Target: a band gap of 0.50 eV for TaVO5 (P2/m), within 0.01 eV. Setting varied: pressure. Method: PBEsol in VASP. The data set covers 0, 2.5, 5 and 10 GPa and no other settings.

Run 1 is at 0 GPa. The result is 0.53 eV.

The first run used a setting at one end of the range. Its result was too high. Only settings on one side are left. The next run uses 2.5 GPa and gives 0.52 eV.

Moving further in the same direction, we run at 10 GPa. This gives 0.41 eV.

A linear estimate from the last two runs gives about 3.9 GPa. We run at the nearest setting, 5 GPa, and get 0.50 eV.

This matches the target of 0.50 eV within the tolerance. The search stops after four runs.